Screening of crystals that contain silicon for a specified Drude plasma energy

Which of 15 crystals that contain silicon comes to a Drude plasma energy of 8.039 eV, within 0.200 eV, was determined through successive PBE calculations in Quantum ESPRESSO, one candidate per run.

Values of the volume per atom from earlier calculations are available for all candidates and are given in the table.

```
candidate     structure  volume per atom (Å³)
CoSi          CsCl type                  10.8
MoSiC2            P-4m2                  11.8
OsSi          CsCl type                  12.9
Pt2Si            I4/mmm                  15.7
SrSi2         CdI2 type                  23.6
HfCoSi     half-Heusler                  16.1
RuSi          CsCl type                  12.7
CaSi2         CdI2 type                  21.5
WSi2             I4/mmm                  13.7
NbSiCN           P4/mmm                  10.5
TiSi          rock salt                  16.5
TiNbSi2          P4/mmm                  16.8
NbSiC2            P-4m2                  12.5
HfMoSi     half-Heusler                  19.4
TaSiC2            P-4m2                  12.5
```

Earlier results for crystals that contain silicon show that those with a larger volume per atom mostly have a lower Drude plasma energy, and this trend guided the choice.

For WSi2, the first crystal calculated, the Drude plasma energy is 2.711 eV.

Since the value falls short of the target, the next candidate is NbSiCN, whose volume per atom is smaller at 10.5 Å³. Its result is 8.040 eV.

This crystal is therefore the one that was sought, and the search ended there.